The aim here is to find the strain along [001] under uniaxial stress that gives SiO2 (rutile) a minimum direct gap of 4.821 eV, within 0.040 eV. I ran the calculations with PBE in FLEUR MaX-R8.1. The available settings are -3, -1.5, 0, +1.5 and +3 %. No runs are possible between or beyond these values.

My first run was at 0 %. It gave 5.039 eV.

The result lies above the target, but one run says nothing about the direction, so I added a run at +1.5 %. That gave 4.844 eV. Since this lies within the tolerance, no further runs were needed. The search took two runs in total.